Selection of a crystal by density of states near the Fermi level from films with (110) faces

Target: a density of states near the Fermi level of 0.66 states/eV per atom, within 0.04 states/eV per atom. Candidates: 9 films with (110) faces. Method: vdW-DF-cx in SIESTA, one candidate per run.

Previous calculations provide the following mean nearest-neighbour distance for the candidates.

| candidate | crystal structure | film | mean nearest-neighbour distance (Å) |
|---|---|---|---|
| MnNi(110) | CsCl type | 4.1 Å | 2.4149 |
| PtRu(110) | P4/mmm | 9.5 Å | 2.6486 |
| Al(110) | fcc | 11.4 Å | 2.8327 |
| YBi(110) | rock salt | 6.6 Å | 3.0814 |
| NiPt(110) | P4/mmm | 17.1 Å | 2.5934 |
| V2MnCo(110) | P4/mmm | 4.0 Å | 2.3077 |
| GaBi(110) | zinc blende | 6.7 Å | 2.7792 |
| MnFePt2(110) | – | 8 Å, Mn at the surface | 2.6497 |
| HfRu(110) | CsCl type | 9.1 Å | 2.7158 |

For films with (110) faces, earlier results link a larger mean nearest-neighbour distance to a lower density of states near the Fermi level in most cases. Candidates are chosen with this in mind. The search starts with YBi(110), which gives 0.48 states/eV per atom. Too low. A crystal with a smaller mean nearest-neighbour distance is chosen, GaBi(110) (2.7792 Å), and gives 0.13 states/eV per atom. With GaBi(110), the value moved away from the target instead of toward it. The mean nearest-neighbour distance is only a rough guide. The search proceeds. Since the value is below the target, the search moves to a smaller mean nearest-neighbour distance. NiPt(110), at 2.5934 Å, yields 1.63 states/eV per atom. The last two results define a straight line that reaches the target at a mean nearest-neighbour distance of about 2.7136 Å. The next candidate, HfRu(110) (2.7158 Å), gives 0.63 states/eV per atom. This matches 0.66 states/eV per atom within the tolerance. The search ends here.